We want to find, among 9 crystals of four elements, one with a band gap of 3.88 eV (within 0.10 eV). Each candidate is calculated in turn using PBEsol in CP2K. All structures used here come from an earlier relaxation with r2SCAN.

As a guide, the mean atomic mass of all candidates is listed here.

| candidate | structure | mean atomic mass (u) |
|---|---|---|
| HfSnPb2O6 | Fm-3m | 80.76 |
| CaSn2PbO6 | P4/mmm | 58.07 |
| BaSrTi2O6 | Fm-3m | 41.67 |
| ZrTiGe2O6 | I4mm | 38.03 |
| Ta2WMoP4 | P3m1 | 95.70 |
| Ni6Pd2SiGe7 | Pm | 68.84 |
| ZrNbWC3 | P3m1 | 67.33 |
| K3NaSe2O8 | P-3m1 | 30.44 |
| Al3CoNiCu | Cmcm | 43.69 |

Earlier results show that, for crystals of four elements, those with a higher mean atomic mass mostly have a smaller band gap. The choice of candidates follows this.

I started with CaSn2PbO6, whose band gap comes out as 1.46 eV. Since the result is too low, I moved to a crystal with a lower mean atomic mass, namely K3NaSe2O8 (30.44 u), which gives 3.89 eV. So K3NaSe2O8 is the answer, with 3.89 eV. In total this needed two runs.